Among 11 films that contain aluminium, the aim was to find one whose ionisation energy is 4.77 eV, give or take 0.10 eV. Each candidate was calculated in turn with LDA, using SIESTA 5.4.2. Bear in mind that the structures were relaxed with a different method, PBEsol, before these runs.

For each candidate, the band gap is known from earlier work, and I've listed it below.

```
candidate        crystal structure    film  band gap (eV)
Al4GaSb5(11-20)                R3m   8.7 Å          0.671
CaAlAs(11-20)                 P3m1   4.0 Å          0.645
Al5GaN6(10-10)                P31m  14.1 Å          3.060
AlGaPN(11-20)                  R3m   6.9 Å          0.628
GaAlN2(110)                 P4/mmm  10.3 Å          0.519
InAlN2(11-20)                  R3m   9.9 Å          1.006
AlN(110)                 rock salt   8.6 Å          1.098
Al2O3(11-20)                   R3m   9.1 Å          3.303
TaAlO4(100)                   C2/m   5.8 Å          4.192
AlGaSbP(11-20)                P3m1   8.2 Å          1.180
AlH3(100)                     Pnnm   8.1 Å          2.260
```

For films that contain aluminium, previous results suggest that where the band gap is larger, the ionisation energy is mostly higher too. I let that guide the search.

1. For Al5GaN6(10-10), the first candidate, the ionisation energy came out as 6.12 eV.
2. That is too high, so the next candidate had a smaller band gap: AlGaSbP(11-20), at 1.180 eV. It gave 5.12 eV.
3. Drawing a straight line through the two latest results gives about 0.522 eV for the band gap. GaAlN2(110), at 0.519 eV, is the nearest of the remaining crystals, and its result was 4.66 eV.
4. Fitting a straight line to the last two results gives a band gap of 0.677 eV or so for the target. Among the rest, Al4GaSb5(11-20) is closest at 0.671 eV, and its value came to 4.85 eV.

This crystal fits the target, so no further candidates needed checking.